Which strain along [111] under uniaxial stress gives Ge (diamond) a density of 5.021 g/cm³, within 0.005 g/cm³? Runs with PBE in CP2K settle it. The available settings are -1.6, -0.8, 0, +0.8 and +1.6 %, and no others.

At 0 %, the first result is 4.986 g/cm³. The current result is too low. Because stretching a crystal usually lowers its density, the step goes to −1.6 %. It gives 5.037 g/cm³.

A linear estimate based on the last two runs gives about −1.10 %. The closest setting available is −0.8 %, with 5.012 g/cm³. Result: no suitable setting. The target 5.021 g/cm³ falls between the results of the adjacent settings −1.6 % and −0.8 %, both outside the tolerance. Best is −0.8 %, with 5.012 g/cm³, and a linear estimate gives about −1.09 %.

All runs described above appear below in the order in which they were carried out.

```
strain (%)  density (g/cm³)
0                     4.986
−1.6                  5.037
−0.8                  5.012
```